Targeting a prescribed density of Ti2SeS3 (P3m1) via the biaxial strain in the (0001) plane

Calculations with PBE+D3(BJ) (VASP 6.6.1) are used to find the biaxial strain in the (0001) plane that brings the density of Ti2SeS3 (P3m1) to 4.00 g/cm³, within 0.01 g/cm³. Calculations are available only at the following settings: -2.4, -1.6, -0.8 and 0 %.

The first setting, 0 %, yields 3.91 g/cm³. The current value is too low. Since stretching a crystal usually lowers its density, the next run uses -1.6 % and gives 4.00 g/cm³. Result: -1.6 %, giving 4.00 g/cm³ (target 4.00 g/cm³). Total: two runs.